We seek the biaxial strain in the (001) plane at which Cu3AsS4 (P-43m) has a volume per atom of 18.13 Å³ (tolerance 0.01 Å³). The volume per atom is calculated with PBEsol, using the unnamed code. We may carry out runs at 0, +0.8, +1.6 and +2.4 % and at no intermediate or additional settings.

We start at 0 % and obtain 17.86 Å³. The current result is too low. Given that stretching a crystal usually gives it more volume, +1.6 % is the sensible next choice, and it yields 18.04 Å³.

A linear estimate from the last two runs puts the target near +2.40 %. We take the closest setting, +2.4 %, and obtain 18.13 Å³. This is within the tolerance of the target, so the search ends here.